Among 14 crystals of space group R3m, I looked for one with a longitudinal speed of sound of 6.94 km/s (within 0.20 km/s), calculating candidates one by one with LDA in VASP. For each candidate, the volume per atom from earlier calculations is as follows.

| candidate | volume per atom (Å³) |
|---|---|
| KNbO3 | 12.759 |
| ZnSiN2 | 10.224 |
| BaTiO3 | 12.445 |
| Zn5TeSe4 | 22.745 |
| Mg2SeS | 23.626 |
| Al2PN | 14.682 |
| Cd2SeS | 25.650 |
| MgZnTe2 | 29.705 |
| AlBAsN | 12.158 |
| AlBSbN | 14.180 |
| ZnGeN2 | 11.221 |
| Zn3Cd2Se2S3 | 21.989 |
| GeTe | 25.757 |
| Zn3CdSe3S | 22.214 |

Earlier results for crystals of space group R3m show that those with a larger volume per atom mostly have a lower longitudinal speed of sound, and this is used to guide the choice of candidates. The first candidate is AlBSbN, with a calculated longitudinal speed of sound of 6.29 km/s. That is too low, so the next candidate should have a smaller volume per atom: ZnGeN2, at 11.221 Å³. It gave 6.87 km/s. This crystal is accordingly the one that was being looked for, and no further candidates need to be examined.